We want the strain along [1-100] under uniaxial stress at which the band gap of GaAlN2 (P3m1) reaches 2.859 eV, within 0.005 eV. PW91 calculations in Quantum ESPRESSO 7.5 answer this. All structures are first relaxed with PBEsol. Only then do we compute the values. The runs exist for 0, +0.5, +1 and +1.5 %, and for no other settings.

Run one uses 0 % and yields 2.921 eV.

The first run used a setting at one end of the range and gave a value that is too high. Only settings on one side remain. The next run therefore uses +1 %, which gives 2.858 eV.

This is close enough. We end the search here.

We interpolate between the runs. Exactly 2.859 eV comes at about +0.984 %.